For HgSe (zinc blende), a density of 7.08 g/cm³ is targeted, with a tolerance of 0.10 g/cm³. The share of Hg replaced by Pb is varied, and each setting is calculated with HSE06 in VASP 6.6.1. Runs could be carried out at 0, 25, 50, 75 and 100 % and at no other setting.

The search begins at 75 %, which gives 6.31 g/cm³. The first value falls below the target. A second run at 50 % is needed to find the direction, and it gives 6.78 g/cm³. A straight line through the last two runs reaches the target at about 34 %. The nearest available setting is 25 %, which gives 7.28 g/cm³. The target of 7.08 g/cm³ is not reached within the tolerance by any available setting. It lies between the results for 25 % and 50 %, which are neighbours in the range. The result for 25 % is nearer, at 7.28 g/cm³. A linear estimate puts the target at about 35 %.